# Determination of the biaxial strain in the (110) plane at which ScAlN2 (P4/mmm) attains a prescribed volume per atom

The aim is to find the biaxial strain in the (110) plane that brings the volume per atom of ScAlN2 (P4/mmm) to 10.443 Å³, within 0.020 Å³. This is done by a sequence of calculations with MACE-MPA-0 in MACE 0.3.16. The settings open to calculation are restricted to -1.6, -0.8, 0, +0.8 and +1.6 %.

A value of 10.238 Å³ results from the first run, at 0 %. Because the current result is too low and stretching a crystal usually gives it more volume, the search proceeds to +0.8 %. The value found there is 10.340 Å³. A straight line drawn through the last two points meets the target at about +1.61 %. The next run is carried out at the nearest available setting, +1.6 %, with the result 10.444 Å³. With this result the target of 10.443 Å³ is reached within the tolerance, and the search is ended.

The complete set of runs discussed above is given in the table that follows, arranged in the order of execution.

| strain (%) | volume per atom (Å³) |
|---|---|
| 0 | 10.238 |
| 0.8 | 10.340 |
| 1.6 | 10.444 |